**Selecting crystals of three elements by volume per atom**

Among 10 crystals of three elements, the one sought has a volume per atom of 15.644 Å³, allowing 0.100 Å³. Its volume per atom is obtained candidate by candidate with EAM in LAMMPS.

For every candidate the mean atomic mass is already available:

```
candidate  structure  mean atomic mass (u)
Fe2Ni3Pd3         Pm                 75.88
ZrCu4Pd3       Im-3m                 83.08
Co4PdPt         R-3m                 89.54
Co5Ni2Pt3       P3m1                 99.73
TiCo4W         P-6m2                 77.91
MgAuPd6       P4/mmm                107.47
Fe3Co10Ni       P3m1                 58.25
CoNiPt          P2/m                104.24
Fe4CoNi2        R-3m                 57.10
Fe9Pd2Pt      P4/mmm                 75.88
```

Earlier results for crystals of three elements show that those with a higher mean atomic mass mostly have a larger volume per atom. This guides the choice among the candidates. The first candidate is TiCo4W, with a volume per atom of 12.934 Å³. Since the result falls short of the target, MgAuPd6 follows, its mean atomic mass being higher at 107.47 u. The result is 15.677 Å³. Here the crystal that was looked for is found, and no further candidates are needed.